The task was to find a crystal with a maximum zone-centre phonon frequency without LO shift of 293.49 cm⁻¹, within 20.00 cm⁻¹, among 11 crystals of three elements. Calculations used PET-OMAD-S in UPET, one crystal after another.

The table below lists the known mean atomic mass of each candidate.

| candidate | structure | mean atomic mass (u) |
|---|---|---|
| CdSnSe2 | P4/mmm | 97.3 |
| HfTiB2 | R-3m | 62.0 |
| HfMo2N3 | P-3m1 | 68.7 |
| Cd4HgS5 | I-4m2 | 81.1 |
| ScVB2 | Pmn2_1 | 29.4 |
| In4As3P | Pm | 89.4 |
| HfNb2C3 | C2/m | 66.7 |
| Si7Sn3C2 | P3m1 | 48.1 |
| TiNb5N6 | Cmmm | 49.7 |
| K4BeP2 | R-3m | 32.5 |
| TiNbC2 | P4/mmm | 41.2 |

We relied on a trend seen in crystals of three elements. Where the mean atomic mass was higher, the maximum zone-centre phonon frequency without LO shift was mostly lower. The next candidate was picked on that basis.

A first calculation on CdSnSe2 gave a maximum zone-centre phonon frequency without LO shift of 133.42 cm⁻¹. This was too low. We picked Cd4HgS5, with a lower mean atomic mass of 81.1 u. The result was 284.68 cm⁻¹. That was within the tolerance, so this crystal was the one sought. No more crystals were tried.